At which pressure does the lattice parameter c of Mg (hcp) reach 5.0637 Å, within 0.0100 Å? Calculations with r2SCAN in VASP answer this. Only the settings 0, 2, 4 and 8 GPa are available for runs.

The search begins at 0 GPa, with a result of 5.1406 Å. The value so far is too high. It is known that pressure usually shortens the lattice parameters. The next run therefore used 2 GPa and gave 5.0642 Å. This is within the tolerance, and the search ends.